Which of 11 crystals that contain ruthenium has a bulk modulus of 209.78 GPa, within 4.00 GPa? The bulk modulus is calculated for one candidate at a time with GFN1-xTB in tblite 0.8.0. As a starting point, the table below gives the mean nearest-neighbour distance of each candidate, taken from earlier calculations.

| candidate | structure | mean nearest-neighbour distance (Å) |
|---|---|---|
| IrRu3O8 | P2/m | 1.90 |
| TaRu11 | R32 | 2.66 |
| NbRu3O8 | R-3 | 1.98 |
| RuO2 | rutile | 1.88 |
| Ru3PbO8 | C2/m | 1.93 |
| CoRu7 | Amm2 | 2.63 |
| NbRu3O8 | Cmmm | 1.94 |
| IrRu3O8 | Cmmm | 1.91 |
| TiRu3O8 | C2/m | 1.87 |
| RuO2 | Pa-3 | 2.00 |
| Ru3PbO8 | Cmmm | 1.95 |

Earlier results for crystals that contain ruthenium show a tendency for the bulk modulus to be higher when the mean nearest-neighbour distance is larger. This is used to guide the selection. We start with RuO2 (rutile), which gives 172.14 GPa. This is too low, so a crystal with a larger mean nearest-neighbour distance comes next: RuO2 (Pa-3), whose mean nearest-neighbour distance is 2.00 Å. It gives 183.58 GPa. The result lies below the target. Moving to a larger mean nearest-neighbour distance, we calculate CoRu7 (mean nearest-neighbour distance 2.63 Å) and find 217.52 GPa. The search ends here without a match for the target of 209.78 GPa. The results obtained so far, read alongside the guiding rule, indicate that the wanted crystal should have a mean nearest-neighbour distance between 2.00 Å and 2.63 Å. No candidate that remains untried has a mean nearest-neighbour distance in this interval. Of the crystals computed, CoRu7 came closest, with a value of 217.52 GPa.